We had 8 crystals that contain antimony and wanted one with a density of 9.205 g/cm³, give or take 0.200 g/cm³. Each candidate took its own PBE calculation in VASP, one after the other. What we knew going in was the mean atomic mass of each candidate, shown below.

| candidate | structure | mean atomic mass (u) |
|---|---|---|
| Ga4SbN3 | P-43m | 55.3 |
| TiHg3Sb2 | P-3m1 | 148.9 |
| HfPb2Sb3 | C2/m | 159.7 |
| NiSb | rock salt | 90.2 |
| Be2SbCl | Cmmm | 43.8 |
| Sb3As | P4/mmm | 110.1 |
| Be2SbP3 | P1 | 38.8 |
| Al3B2Sb | P-6m2 | 37.4 |

Earlier work on crystals that contain antimony had shown that a higher mean atomic mass mostly meant a higher density, so we chose accordingly.

The first candidate was Ga4SbN3, and its density came out as 5.886 g/cm³. It was too low, so we went for a crystal with a higher mean atomic mass. That was Sb3As, at 110.1 u, and it came out at 7.278 g/cm³. To bring the value up, the next pick had a higher mean atomic mass. It was TiHg3Sb2, whose mean atomic mass was 148.9 u, and the result was 9.128 g/cm³. So this crystal was the one, and the search ended.